This entry records a search for the pressure at which ZrSnSeS3 (P3m1) has a band gap of 0.35 eV, to within 0.01 eV. All runs use PBE+D3(BJ) in VASP. Calculations could be carried out only at the following settings: 0, 1.5, 3, 4.5 and 6 GPa.

The first run, at 0 GPa, gave 0.45 eV. Because the first run was made at the extreme setting and its result was too high, the search can proceed in one direction only. The run at 1.5 GPa followed and gave 0.39 eV. According to a linear estimate based on the last two runs, the target lies at about 2.5 GPa. The nearest possible setting is 3 GPa, and it gave 0.32 eV. The target of 0.35 eV is bracketed by the results for 1.5 GPa and 3 GPa, which are neighbours among the available settings. Both miss the tolerance, so no setting is accepted. The result for 3 GPa is the closest, at 0.32 eV. By linear interpolation the target would be reached at about 2.4 GPa.